Task: find which of 12 crystals of space group Pmm2 has a maximum zone-centre phonon frequency without LO shift of 208.32 cm⁻¹, within 20.00 cm⁻¹. The maximum zone-centre phonon frequency without LO shift is calculated for one candidate at a time with MACE-MPA-0 in MACE 0.3.16. Candidates and their known mean atomic mass:

| candidate | mean atomic mass (u) |
|---|---|
| Sc6AlGaN8 | 29.9 |
| Ba2Ti2SO5 | 48.2 |
| ZrSiGe2 | 66.1 |
| Nb3Co2Ni2Si5 | 54.5 |
| ScCuSeO | 50.9 |
| CoAgAu2 | 140.2 |
| Mg6Te2SeS3 | 48.0 |
| Zn3AsP | 60.4 |
| WMoN2 | 77.0 |
| Ga4BiSb3 | 106.6 |
| VWC2 | 64.7 |
| Ta3NbS10 | 68.3 |

For crystals of space group Pmm2, the maximum zone-centre phonon frequency without LO shift is mostly lower where the mean atomic mass is higher, according to earlier results. The next candidate is chosen on this basis.

Run 1: Ta3NbS10, giving 377.95 cm⁻¹.

This is too high, so the next candidate has a higher mean atomic mass: Ga4BiSb3, with 106.6 u. It gives 197.30 cm⁻¹.

This crystal is the one sought, and the search ends.